### Search among crystals of four elements for a chosen volume per atom

Among 10 crystals of four elements, one is sought whose volume per atom lies within 0.6 Å³ of 13.4 Å³. Candidates are calculated one after the other, using PBEsol in VASP 6.6.1. Each candidate is listed below with its mean atomic mass, which is already known.

\begin{tabular}{lrr}
\hline
candidate & structure & mean atomic mass (u) \\
\hline
AlIn4AsP4 & Cm & 68.51 \\
LaSc2AlO6 & R32 & 35.18 \\
Al3CoNiRu & P-3m1 & 49.94 \\
Al2GaBN4 & P3m1 & 23.82 \\
KRuSn2O6 & P4/mmm & 47.36 \\
ZnCdSeS & P3m1 & 72.21 \\
AlGa2B3N6 & Cm & 23.57 \\
AlCuTeS & P-4 & 62.55 \\
Y6AlInN8 & P-42m & 49.21 \\
ScGa2In3P6 & Cm & 59.56 \\
\hline
\end{tabular}

The choice is guided by earlier results for crystals of four elements. In these, a higher mean atomic mass mostly comes with a larger volume per atom.

The first run is for ZnCdSeS. Its volume per atom is 23.5 Å³. The result is above the target. The next candidate should have a lower mean atomic mass. Y6AlInN8, at 49.21 u, gives 16.5 Å³. Linear estimate from the last two results: mean atomic mass of about 39.02 u. Nearest remaining candidate: LaSc2AlO6, at 35.18 u. Result: 12.2 Å³. Below the target. The search turns to KRuSn2O6, whose mean atomic mass is 47.36 u, a higher value. Its result is 13.0 Å³. This crystal is the match. The search took four runs.